# Setting the distance to the site's neighbours of Al3Cu2 (P-3m1) by way of the share of Al replaced by Sn

At which share of Al replaced by Sn does the distance to the site's neighbours of Al3Cu2 (P-3m1) reach 2.752 Å, within 0.010 Å? Calculations with PBE in GPAW should answer this. The choice is limited to 0, 5.56, 11.11 and 16.67 %. Settings in between can't be run.

The first run, at 5.56 %, gives 2.862 Å.

The value is above the target. To see which way the setting acts, we try 11.11 % and get 2.885 Å.

That moved the wrong way. We switch to the other side and try 0 %, which gives 2.748 Å.

Close enough to the target of 2.752 Å. The search ends after three runs.

If exactly 2.752 Å is wanted, interpolation between runs points to about 0.20 %.